The aim is to find, by calculation with PBEsol in the unnamed plane-wave code, the pressure for which the volume per atom of VO2 (P4_2/mnm) equals 9.262 Å³ within 0.020 Å³. Calculations are available at 0, 2.5, 5 and 10 GPa and at no other settings.

A first calculation is made at 0 GPa and returns 9.610 Å³. It is known that pressure lowers the volume per atom. Given a value that is too high, the search turns to 5 GPa, where the result is 9.427 Å³. Drawing a straight line through the two latest points, one expects the target at roughly 9.5 GPa. At 10 GPa, the nearest setting available, the calculation gives 9.261 Å³. Since this falls within the tolerance, the search is complete.